### Selecting a crystal from crystals that contain cobalt by its volume per atom

The aim is to find, among 11 crystals that contain cobalt, a crystal with a volume per atom of 7.5 Å³, accepted within 0.2 Å³. Each candidate is calculated separately with MACE-MPA-0, using MACE 0.3.16.

The following table gives the mean atomic mass of every candidate, which is known in advance.

```
candidate,structure,mean atomic mass (u)
Al5CoRh4,P4/m,60.5
ZrCo2Pt2,I4/mmm,119.8
TaCo6W,Fm-3m,89.8
MnBe2Co,Heusler,33.0
TaCo3Ir3Mo,Pm,128.8
FeCo2Pt2,I4/mmm,112.8
Al5CoCu,Cm,36.8
CoNiPd,I4mm,74.7
CoPtB2,Pmn2_1,68.9
ZrCo2H4,I4_1/a,30.4
Al4CoNi3,Pmmm,42.9
```

For crystals that contain cobalt, earlier results indicate that the volume per atom is mostly larger where the mean atomic mass is higher. The search uses this to decide which candidate to try.

The first candidate is ZrCo2Pt2, with a calculated volume per atom of 16.1 Å³.

Because the value is too high, the search turns to ZrCo2H4, which has a lower mean atomic mass (30.4 u). The calculation gives 7.6 Å³.

This value matches 7.5 Å³ within the tolerance, so this crystal is the one that was looked for.